Wanted is the biaxial strain in the (0001) plane at which the mean nearest-neighbour distance of WMo3Te6Se2 (P3m1) comes to 2.6936 Å, give or take 0.0020 Å. The answer comes from calculations with rev-vdW-DF2 in VASP 6.6.1. Runs are possible only at 0, +1.5, +3 and +4.5 %.

A first calculation at +1.5 % yields 2.6836 Å.

So far the value is too low. It is known that stretching a crystal usually moves its atoms apart. This points to +3 % as the next setting. The result is 2.6948 Å.

This is within the tolerance. The search ends.

Interpolated between the runs, the setting for exactly 2.6936 Å is about +2.84 %.